For AlB3N4 (P-6m2), the aim is a minimum direct gap of 1.736 eV, within 0.030 eV, and the quantity to be varied is the pressure. The calculations were carried out at the LDA level in Quantum ESPRESSO. Calculations are, however, available only at 0, 2, 4 and 6 GPa, so the answer must be drawn from these settings alone.

The calculation at 0 GPa returns 2.332 eV. At the extreme setting tried first, the value came out too high. This leaves only the settings on one side of it, and of these 4 GPa is the next to be tried, yielding 1.877 eV.

On a linear estimate, the target should be met at approximately 5.2 GPa. The closest setting on offer is 6 GPa, and there the result is 1.732 eV. With the target met to within the tolerance, nothing further is required.